The aim was to find the biaxial strain in the (010) plane at which the minimum direct gap of Si3Ge3N8 (Pm) reached 3.60 eV, within 0.03 eV. This was answered with r2SCAN calculations in VASP. Before these calculations, the structures had been relaxed with PBEsol. Runs were possible only at the following settings: -0.8, 0, +0.8 and +1.6 %.

A first run at 0 % gave 3.97 eV. Too high so far. One run alone could not show the direction, and a second was made at +1.6 %, with 3.58 eV. With this the target was reached within the tolerance. The search took two runs in total.